Selection of a crystal by density from crystals of space group P4/mmm

Which of 10 crystals of space group P4/mmm has a density of 2.8 g/cm³, within 0.2 g/cm³? We calculated the density with PBE in the unnamed code, one candidate at a time. The candidates and their previously known mean atomic mass are as follows.

| candidate | mean atomic mass (u) |
|---|---|
| B2C | 11 |
| Si5Cl | 29 |
| Ge5Sn | 80 |
| Ti4C | 41 |
| Ga3Cl | 61 |
| Ga2SeS2 | 57 |
| Sb | 122 |
| Na4TiO3 | 23 |
| GaH | 35 |
| MgZr2N2 | 47 |

For crystals of space group P4/mmm, earlier results indicate that the density is mostly higher where the mean atomic mass is higher. The search made use of this relation.

The search started with MgZr2N2, whose density comes out as 4.8 g/cm³. With the value above the target, the search moved to B2C, a crystal with a lower mean atomic mass (11 u), which gives 2.7 g/cm³. As this value matches the target within the tolerance, the search ends with this crystal, after two runs in total.